For Si7GeSn2 (R3m), the biaxial strain in the (0001) plane is to be found at which the in-plane stress comes to −5.12 GPa, with a tolerance of 0.50 GPa. The runs are done with PBEsol in VASP 6.6.1. Runs can be performed at the following settings only: -3, -1.5, +1.5 and +3 %.

First, −1.5 % is tried. This gives −2.52 GPa.
It is known that more stretching needs more tensile stress. With the current value too high, the search was therefore moved to −3 %, which gave −4.79 GPa.
Since the tolerance is satisfied, the search stops at this point, after two runs.